## Screening arsenic-doped crystals that contain oxygen by gap between filled and empty levels

Among 11 arsenic-doped crystals that contain oxygen, we want one whose gap between filled and empty levels is 2.549 eV, within 0.200 eV. The gap between filled and empty levels is calculated for each candidate in turn, with r2SCAN in VASP 6.6.1.

For each candidate, the distance to the site's neighbours from earlier calculations is listed below.

| candidate | crystal structure | defect | mean distance to neighbours (Å) |
|---|---|---|---|
| ZnN2O6 | Pa-3 | As-doped, cell of 36 atoms | 1.641 |
| LaCuTeO | P4/nmm | As-doped, cell of 32 atoms | 2.421 |
| Bi2TeO2 | I4/mmm | As-doped, cell of 25 atoms | 3.720 |
| KPTeH2O3 | Cm | As-doped, cell of 32 atoms | 1.737 |
| ScPO4 | I4_1/amd | As-doped, cell of 36 atoms | 1.679 |
| YPO4 | I4_1/amd | As-doped, cell of 36 atoms | 1.683 |
| Al2O3 | R-3c | As-doped, cell of 40 atoms | 2.093 |
| SnO2 | I4_1/amd | As-doped, cell of 30 atoms | 2.506 |
| Mg7ZnO8 | P2/m | As-doped, cell of 32 atoms | 2.356 |
| SrCaO2 | R-3m | As-doped, cell of 28 atoms | 2.800 |
| Sn2SeO3 | R-3m | As-doped, cell of 24 atoms | 2.631 |

Earlier results for arsenic-doped crystals that contain oxygen show that a larger distance to the site's neighbours mostly goes with a smaller gap between filled and empty levels. We use that to guide the choice.

First up is As-doped ZnN2O6, with a gap between filled and empty levels of 3.294 eV. The result is above target, so a larger distance to the site's neighbours is called for. As-doped KPTeH2O3 has 1.737 Å and comes out at 2.466 eV. That matches the target of 2.549 eV, and the search ends with this crystal.